**Search for a specified net spin moment per atom among crystals that contain boron**

The objective is to find, among 16 crystals that contain boron, a crystal whose net spin moment per atom is 0.242 μB within 0.030 μB. Each candidate is calculated separately with WC in FLEUR. The calculations were performed on structures that had been relaxed beforehand with PBEsol.

The following table summarises the density of states near the Fermi level of the candidates, taken from earlier calculations.

| candidate | DOS within 0.2 eV of the Fermi level (states/eV per atom) |
|---|---|
| CrFeB2 (Pmc2_1) | 0.735 |
| CoPtB (Fmmm) | 0.975 |
| FeB2 (P6/mmm) | 0.645 |
| Fe2MoB4 (Immm) | 0.522 |
| Fe2CoNiB4 (Pm) | 0.493 |
| MnWB8 (P2/m) | 0.147 |
| MnFeB2 (Pmc2_1) | 0.498 |
| FeB (Pnma) | 0.778 |
| CoPdB (Fmmm) | 0.852 |
| EuB6 (Pm-3m) | 0.786 |
| MnCrB8 (P2/m) | 0.208 |
| FeNiB (Ima2) | 0.783 |
| Co2B (I4/mcm) | 1.051 |
| GaFe3B (Pm-3m) | 0.769 |
| FeCoB2 (Pmc2_1) | 0.573 |
| FeNiB (Fmmm) | 0.860 |

Previous results for crystals that contain boron suggest that a higher density of states near the Fermi level is mostly accompanied by a larger net spin moment per atom. The next candidate is chosen on this basis. The initial candidate is MnCrB8, which gives 0.060 μB. The result lies below the target, so Fe2CoNiB4 is taken next because of its higher density of states near the Fermi level of 0.493 states/eV per atom. It gives 0.132 μB. Drawing a straight line through the two most recent results gives a density of states near the Fermi level of roughly 0.928 states/eV per atom. Among those left, CoPtB (0.975 states/eV per atom) is nearest and yields 0.351 μB. A straight line through the last two results puts the target at a density of states near the Fermi level of about 0.735 states/eV per atom. Of the remaining candidates, CrFeB2 comes nearest (0.735 states/eV per atom), and it gives 0.463 μB. The value for CrFeB2 departs from the target in the direction opposite to that expected. Factors other than the density of states near the Fermi level are therefore involved. The search is continued. Since the result exceeds the target, the next candidate should have a lower density of states near the Fermi level. This is Fe2MoB4 (0.522 states/eV per atom), which gives 0.193 μB. From a straight line through the previous two results, the target should lie at a density of states near the Fermi level of about 0.561 states/eV per atom. The nearest remaining crystal, FeCoB2 at 0.573 states/eV per atom, gives 0.251 μB. This crystal matches the target of 0.242 μB within the tolerance. The search ends after six runs.